**The biaxial strain in the (001) plane required for a target volume per atom in CaEuMn4P4 (P2/m)**

We sought the biaxial strain in the (001) plane at which the volume per atom of CaEuMn4P4 (P2/m) reaches 16.81 Å³ within 0.04 Å³, using PBE calculations in VASP. Calculations are available only at the following settings: -1.6, -0.8, 0, +0.8 and +1.6 %.

At +1.6 %, the calculation gives 17.39 Å³. It is known that stretching a crystal usually gives it more volume. As the value so far was too high, the search moved to 0 %, where the result was 17.00 Å³. Drawing a straight line through the two most recent runs gives an estimate of about -0.78 %. The nearest setting available is -0.8 %, which yields 16.81 Å³. This agrees with the target of 16.81 Å³ within the tolerance, and the search ends after three runs.